Runs with PBEsol in the unnamed plane-wave code search for the pressure that brings the density of ZrTi3O8 (P2) to 5.3 g/cm³, within 0.1 g/cm³. Runs are possible only at 0, 5, 10 and 15 GPa.

A first calculation at 5 GPa returns 4.8 g/cm³.

So far the result is too low, and pressure raises the density. That points to 15 GPa, which gives 5.3 g/cm³.

Close enough to 5.3 g/cm³. The search stops after two runs.